The aim is to find the strain along [001] under uniaxial stress at which the band gap of HfZnCu2Se4 (I-4) reaches 1.002 eV, within 0.005 eV. This is determined by calculations with WC in GPAW. All structures were relaxed beforehand with PBEsol, and these geometries were kept for the present calculations. Only the settings -2, -1, 0, +1 and +2 % can be used for the runs.

At 0 %, the first calculation yielded 0.987 eV. A value below the target was obtained, and one run alone gives no direction, so +2 % was tried next, with the result 0.936 eV.

A linear estimate from the last two results places the target near -0.6 %. The closest available setting is -1 %, which gave 1.013 eV. It was found that 1.002 eV falls between the results for -1 % and 0 %, which are neighbouring settings, while neither result is within the tolerance. The search was therefore ended without a match. -1 % is the closest, at 1.013 eV. A linear estimate places the target at about -0.6 %.

A complete list of the runs, in the order in which they were performed, is given in the table below.

```
strain (%)  band gap (eV)
0                   0.987
2                   0.936
-1                  1.013
```